Aim: find which of 9 crystals that contain antimony has a mean nearest-neighbour distance of 2.7504 Å, within 0.0300 Å. The mean nearest-neighbour distance is calculated with MACE-MPA-0 in MACE 0.3.16, one candidate at a time.

Each candidate's mean atomic mass is already available:

| candidate | structure | mean atomic mass (u) |
|---|---|---|
| CsLi2Sb | Heusler | 67.1 |
| LaYRu4Sb4 | C2/m | 111.9 |
| LuSbO4 | I4_1/a | 60.1 |
| Ni3Sn2Sb2 | Cm | 93.9 |
| BiSbAs2O10 | P-1 | 45.8 |
| Al4BiSb3 | Pmm2 | 85.3 |
| ZnAlSbSe | R3m | 73.3 |
| Ba2ScSbO6 | P4/mmm | 53.7 |
| Ni3Sb | Pmmn | 74.5 |

Among crystals that contain antimony, a higher mean atomic mass mostly goes with a larger mean nearest-neighbour distance, according to earlier results. We use this to choose the next candidate.

First candidate: Al4BiSb3. Its mean nearest-neighbour distance comes out at 2.7003 Å. Too low. So the next candidate has a higher mean atomic mass. This is Ni3Sn2Sb2, at 93.9 u. Result: 2.6176 Å. The result for Ni3Sn2Sb2 moved away from the target. This goes against the rule of thumb. So the mean atomic mass is not all that counts. The search goes on. Since the result falls short, LaYRu4Sb4 is chosen for its higher mean atomic mass of 111.9 u. Result: 2.7326 Å. It meets the target of 2.7504 Å within the tolerance. The search stops after three runs.